16 crystals of space group Pmm2 are candidates. Target Debye temperature: 228.04 K, within 10.00 K. Each is calculated in turn with PET-OMat-S in UPET 0.3.1. Earlier calculations give the mean nearest-neighbour distance of each candidate:

```
candidate	mean nearest-neighbour distance (Å)
TiNi3Ru3W	2.614
FeCoNiCu	2.477
Al6Sb5P	2.592
AlIn5As4P2	2.562
Sc2HfNbAg4	2.914
Ga3InSbN3	2.135
NiIrRu2	2.609
TaAgIrMo	2.803
Mn4Fe3CoPt4	2.610
TiTaV2Si4	2.568
Y2Sc3In3N8	2.307
AlGa2InSb4	2.717
VWO5	1.854
TaNb3P4	2.548
TaVN2	2.146
Ga3InSbP3	2.458
```

The choice is guided by earlier results for crystals of space group Pmm2: where the mean nearest-neighbour distance is larger, the Debye temperature is mostly lower.

1. The first candidate, AlIn5As4P2, gives 269.26 K.
2. This is too high, so a crystal with a larger mean nearest-neighbour distance is taken next: TiNi3Ru3W, whose mean nearest-neighbour distance is 2.614 Å. It gives 452.39 K.
3. Against the rule of thumb, TiNi3Ru3W lies further from the target. Mean nearest-neighbour distance is not the whole story. Continuing. To bring the result down, Sc2HfNbAg4 was tried, having a larger mean nearest-neighbour distance of 2.914 Å. It gives 225.26 K.

That meets the target. The search ends with this crystal after three runs.